Finding the share of Si replaced by Sn that gives SiGe (zinc blende) a chosen lattice parameter a

For SiGe (zinc blende), we look for the share of Si replaced by Sn at which the lattice parameter a equals 5.500 Å within 0.030 Å. Each run uses LDA in CP2K. Our calculations admit no settings other than 0, 25, 50, 75 and 100 %.

At 75 %, the starting point, the calculation yields 5.879 Å. This value is too high, and one run does not tell us which way to go, so we add a second run at 50 %. It gives 5.743 Å. A straight line through the two latest runs meets the target near 5 %. The closest setting on offer is 0 %. It returns 5.482 Å. The value falls within the tolerance, which concludes the search.

The runs discussed so far are summarised in the following table, in chronological order.

```
share replaced (%)  a (Å)
75                  5.879
50                  5.743
0                   5.482
```